For ZnIn2O4 (spinel), find the strain along [001] under uniaxial stress that gives a uniaxial stress of -1.62 GPa, within 0.30 GPa. Method WC, program SIESTA. Runs are possible only at -2.4, -1.2, +1.2 and +2.4 %.

Start at +1.2 %, giving 1.46 GPa. The value is too high. Since more stretching needs more tensile stress, the next setting is -2.4 %, which gives -2.81 GPa. By a linear estimate the target lies at about -1.4 %. Next run at -1.2 %, the nearest setting: -1.51 GPa. This lies within tolerance. No further runs are needed.